Finding a crystal with a given band gap among crystals of space group Cmmm that contain chlorine

We have 11 crystals of space group Cmmm that contain chlorine. We look for one with a band gap of 4.50 eV, within 0.20 eV. Each candidate is calculated separately with PBEsol, using GPAW 26.7.0.

Each candidate's formation energy is known from earlier calculations and is shown in the table.

```
candidate      formation energy (eV/atom)
FeCuCl4                            −0.679
KAl2TlCl8                          −1.484
Cs2Pb2BrCl5                        −1.532
NaMnCl4                            −1.223
Rb2Sn2BrCl5                        −1.422
Cs2Ge2BrCl5                        −1.386
Cs2SnPbBr3Cl3                      −1.453
NiCuCl4                            −0.583
Na6ICl5                            −1.752
Cs2Sn2BrCl5                        −1.476
K6BrCl5                            −1.924
```

What do earlier results tell us? For crystals of space group Cmmm that contain chlorine, the band gap is mostly smaller when the formation energy is higher. We pick candidates with this in mind.

The search begins with NiCuCl4, which gives 0.00 eV.

Too low. We move to a lower formation energy and choose Cs2Pb2BrCl5 (−1.532 eV/atom). This gives 1.78 eV.

The value falls short of the target. Next is K6BrCl5, with a lower formation energy, namely −1.924 eV/atom. The calculation gives 4.42 eV.

This crystal is the one we were looking for.